B2AsN (Cm): adjusting thickness of a film with (010) faces to obtain a required mean nearest-neighbour distance

The aim is to find the thickness of a film with (010) faces at which B2AsN (Cm) attains a mean nearest-neighbour distance of 1.586 Å (tolerance 0.002 Å). Calculations with PBE in VASP are used to answer this. Results can be obtained at 4.2, 5.6, 7 and 8.4 Å. Intermediate or additional settings are not available.

The run at 7 Å returns 1.616 Å.

Since the value is too high and the direction is not yet known, 5.6 Å is tried next. The result is 1.606 Å.

Because the previous step fell short, the search proceeds further, to 4.2 Å. The value obtained is 1.586 Å.

The value is sufficiently close to the target of 1.586 Å, and the search is complete after three runs.